For 15 crystals that contain selenium, the question is which one has a longitudinal speed of sound of 5.54 km/s, give or take 0.09 km/s. The longitudinal speed of sound of each candidate is calculated in turn with PBEsol in VASP 6.6.1. The table below lists the volume per atom of each candidate, taken from earlier calculations.

```
candidate	structure	volume per atom (Å³)
TlAgSe2	I-42d	28.4
Mg2CdTe2Se	P3m1	31.2
Zn3SeS2	Imm2	20.2
NbCu3Se4	I-42m	21.2
Ru2SnSeS2	Pc	17.4
CuSeCN	R3m	19.2
Zn4SeS3	P-43m	20.0
RbBiSe2	R-3m	31.4
BeSeO4	I-4	13.1
Sn3TeSe2	P-3m1	27.8
MgZn3Se4	P3m1	23.3
Mg2Cd2TeSe3	P3m1	28.8
Pb4SeS3	Pmmm	26.4
Cd4HgSe5	I-4m2	28.4
OsSe2	Pa-3	17.5
```

Among crystals that contain selenium, a larger volume per atom has mostly gone with a lower longitudinal speed of sound in earlier results, and the search uses this as a guide.

First in line is Sn3TeSe2, with a longitudinal speed of sound of 3.83 km/s.

With the result too low, Ru2SnSeS2 follows, having a smaller volume per atom of 17.4 Å³. It gives 5.76 km/s.

A linear estimate from the last two results gives a volume per atom of about 18.6 Å³. With 19.2 Å³, CuSeCN is the closest of the remaining crystals, and it yields 4.31 km/s.

The last two results, joined by a straight line, point to a volume per atom near 17.7 Å³. Next is OsSe2, whose volume per atom of 17.5 Å³ is the closest remaining. The result is 5.52 km/s.

This is the crystal that was looked for, so the search ends here.